Finding the right pressure for a chosen maximum zone-centre phonon frequency without LO shift in YAgSO (I-4m2)

The goal is a maximum zone-centre phonon frequency without LO shift of 393 cm⁻¹ for YAgSO (I-4m2), give or take 1 cm⁻¹. The question is what pressure gets there. We use PBE calculations in the unnamed plane-wave code to find out. Runs were possible at a fixed set of settings only. These were 0, 2, 4 and 6 GPa.

The search begins at 0 GPa, with a result of 386 cm⁻¹. With 4 GPa, the value is 401 cm⁻¹. This setting comes next because the first run, at one end of the range, gave a value that was too low. Only one side was left to try. Draw a straight line through the last two points. It reaches the target near 1.9 GPa. At 2 GPa, the nearest option, the result is 393 cm⁻¹. That meets the target of 393 cm⁻¹, so the search is over.